Goal: find the shear strain between [11-20] and [0001] that brings the band gap of PtS2 (CdI2 type) to 0.224 eV, give or take 0.005 eV. Method: rVV10, code: the unnamed code. Runs are possible only at 0, +2.25, +4.5 and +6.75 %.

At 0 % the result is 0.318 eV. With the first run at an end of the range and its value too high, there is just one side left to search. Next in line is +4.5 %, giving 0.264 eV. A linear estimate from the last two runs points to about +7.8 %. We run at the closest available setting, +6.75 %, and get 0.226 eV. That is within the tolerance, so the search ends here.

Below is the full list of runs, in the same order as they were made.

\begin{tabular}{lr}
\hline
strain (\%) & band gap (eV) \\
\hline
0 & 0.318 \\
4.5 & 0.264 \\
6.75 & 0.226 \\
\hline
\end{tabular}